For ZnS (P6_3mc), the biaxial strain in the (0001) plane is to be found at which the minimum direct gap equals 2.116 eV within 0.003 eV. To this end, a series of calculations is performed in VASP with PBEsol. Runs were possible at -1.6, -0.8, 0, +0.8 and +1.6 % only, and the discussion below is confined to these settings.

The search begins at −1.6 %, where the result is 2.126 eV. An extreme setting was chosen for the first run, and the result exceeds the target. Consequently the search is confined to one side of the range. The next run, at −0.8 %, returns 2.124 eV. The straight line defined by the last two results crosses the target at roughly +2.40 %. The run at +1.6 %, the nearest setting, gives 1.958 eV. The target falls between the values obtained at −0.8 % and at +1.6 %. A run at +0.8 %, lying between them, yields 2.049 eV. Drawing a straight line through the two most recent results, the target would be met at approximately +0.21 %. The calculation is therefore made at 0 %, the nearest available setting, and gives 2.110 eV. Although the target of 2.116 eV falls between the results obtained for −0.8 % and 0 %, which are neighbouring settings, neither result lies within the tolerance. Of the two, 0 % comes closest, giving 2.110 eV. A straight line drawn between the two results would meet the target at roughly −0.34 %.